Density of In2SbAs (P-4m2) and the pressure required for a given value

The task is to find the pressure at which In2SbAs (P-4m2) has a density of 5.560 g/cm³, to within 0.020 g/cm³. The answer is sought through SevenNet-l3i5 calculations in SevenNet 0.13.0. Results can be obtained at 0, 1.5, 3 and 4.5 GPa and at no other setting.

A first run at 0 GPa gives 5.367 g/cm³. The last value was too low, and pressure raises the density. Accordingly, 3 GPa is tried next and yields 5.716 g/cm³. The straight line through the two most recent results meets the target at about 1.7 GPa. The nearest possible setting is 1.5 GPa, and it gives 5.551 g/cm³. The result meets the target within the tolerance, and the search stops here, after three runs.